Using VASP 6.6.1 with TPSS, the search determines the pressure at which the mean nearest-neighbour distance of ScTaGe2O6 (Fm-3m) equals 2.1369 Å, within a tolerance of 0.0008 Å. No runs can be made between the listed settings, which are 0, 1.5, 3 and 4.5 GPa.

The initial run is made at 0 GPa and returns 2.1519 Å. It is known that pressure usually brings the atoms closer together. With the value so far too high, the workflow continues on the side this indicates and calculates 3 GPa, which yields 2.1414 Å. From the last two points, a linear estimate places the target at roughly 4.3 GPa. The run at 4.5 GPa, the closest setting on offer, returns 2.1365 Å. This result lies within the tolerance around the target of 2.1369 Å, so the search stops here after three runs.

The table below lists every run described above, in the order in which it was made.

```
pressure (GPa)  mean nearest-neighbour distance (Å)
0                                            2.1519
3                                            2.1414
4.5                                          2.1365
```